For TaV2BiO10 (Pm) we set out to find the pressure at which its minimum direct gap reaches 1.032 eV, within 0.009 eV, by calculation with PBE in GPAW 26.7.0. Our runs are restricted to 0, 2, 4 and 6 GPa, which means any answer must come from among these points.

The search opened with a run at 0 GPa, which gave 0.917 eV. Since the first result was too low and had come from a setting at the edge of the range, every remaining candidate lay on a single side of it. The search moved to 2 GPa, and this run gave 0.969 eV. A linear estimate from the latest two points places the target at roughly 4.4 GPa, and the run at the nearest setting, 4 GPa, returned 1.026 eV. The target of 1.032 eV is therefore met at 4 GPa, where the value is 1.026 eV, and three runs were needed to get there.